Out of 12 crystals that contain selenium, we look for one with an elastic constant C13 of 10.94 GPa, within 1.00 GPa, and compute the elastic constant C13 one candidate at a time with PET-OMat-S in UPET.

We know the mean nearest-neighbour distance of every candidate from earlier calculations. The table shows them.

```
candidate,mean nearest-neighbour distance (Å)
Hg3TeSe2 (P3m1),2.737
YTlSe2 (R-3m),3.003
Zn8Te3Se4S (P3m1),2.507
Zn2AlCuSe4 (I-42m),2.443
Mg5Se4S (R3m),2.554
HfCoCu2Se4 (I-42m),2.437
SnPb4Se5 (I4/mmm),3.070
Mg2Hg2SeS3 (P3m1),2.528
MgZnCd2Se4 (I-4),2.556
Zn6Te2Se3S (P3m1),2.486
NaLi2CuMoSe4 (P-42m),2.526
MgHg3Te2Se2 (P3m1),2.758
```

If we look at earlier results for crystals that contain selenium, a larger mean nearest-neighbour distance mostly comes with a lower elastic constant C13. We choose the next candidate with that in mind.

1. Our first calculation, for Zn6Te2Se3S, gives an elastic constant C13 of 28.58 GPa.
2. Since we're above the target, we try Hg3TeSe2, with its larger mean nearest-neighbour distance of 2.737 Å. It gives 23.93 GPa.
3. That is too high, so we pick a crystal with a larger mean nearest-neighbour distance: YTlSe2, at 3.003 Å, which gives 25.59 GPa.
4. That goes against the rule of thumb: YTlSe2 takes us away from the target. Clearly mean nearest-neighbour distance isn't the whole story, so we continue. Since we're above the target, we try SnPb4Se5, with its larger mean nearest-neighbour distance of 3.070 Å. It gives 10.54 GPa.

That matches what we want, so this crystal is our answer.